**Setting the band gap of CdPb3Te2Se2 (R-3m) through the share of Se replaced by S**

Target: a band gap of 0.779 eV for CdPb3Te2Se2 (R-3m), within 0.008 eV. The setting varied is share of Se replaced by S, and each run is carried out with r2SCAN in VASP. No intermediate settings are available, as runs are limited to 0, 33.3, 50, 83.3 and 100 %.

The first run, at 33.3 %, gives 0.819 eV. The result exceeds the target. To establish the direction, a further run is made at 50 %, returning 0.844 eV.

The last two runs, joined by a straight line, point to about 7 %. Running at the nearest available setting, 0 %, gives 0.776 eV. The result is close enough to 0.779 eV, and the search stops here after three runs.

Each run discussed in this section appears in the table below, listed in the order in which it was made.

| share replaced (%) | band gap (eV) |
|---|---|
| 33.3 | 0.819 |
| 50 | 0.844 |
| 0 | 0.776 |